Targeting a given shear modulus within crystals that contain magnesium

The search covers 8 crystals that contain magnesium, with the aim of finding a shear modulus of 28.93 GPa (tolerance 0.70 GPa). Candidates were calculated one after another with MACE-MPA-0 in MACE 0.3.16.

The formation energy of each candidate, taken from earlier calculations, is listed below.

```
candidate        formation energy (eV/atom)
Ca2MgTe3 (Cc)                         -1.24
Mg4CdTeS4 (R3m)                       -1.12
MgZn7S8 (P3m1)                        -0.88
Na4Mg4SbP3 (Cm)                       -0.41
MgZn3Cd3O7 (Cm)                       -1.54
MgCdO2 (Pmmn)                         -1.93
Mg2ZnCdTe4 (Pm)                       -0.69
Mg3ZnHg2O6 (C2)                       -1.73
```

The choice of candidates relied on earlier results for crystals that contain magnesium, in which the shear modulus is mostly lower where the formation energy is higher.

The calculation for Mg4CdTeS4, taken first, yields 14.92 GPa.

This is below the target, so a crystal with a lower formation energy was chosen next: MgZn3Cd3O7, whose formation energy is -1.54 eV/atom. It gives 28.96 GPa.

This crystal is the one sought, and the search ends after two runs.